The task here is to find the strain along [001] under uniaxial stress at which TiRuPb2O6 (I4/m) has a mean nearest-neighbour distance of 2.1099 Å, allowing 0.0004 Å either way. The calculations use r2SCAN in the unnamed plane-wave code. The settings at which I am able to carry out runs are -1.6, -0.8, 0, +0.8 and +1.6 %.

I begin at 0 %, which gives 2.1084 Å. My result is too low at this point. Since stretching a crystal usually moves its atoms apart, the next setting should be +0.8 %. It gives 2.1089 Å.

A straight line through the last two runs reaches the target at about +2.40 %. The nearest setting available is +1.6 %, which gives 2.1100 Å. This is within the tolerance, so the search ends here.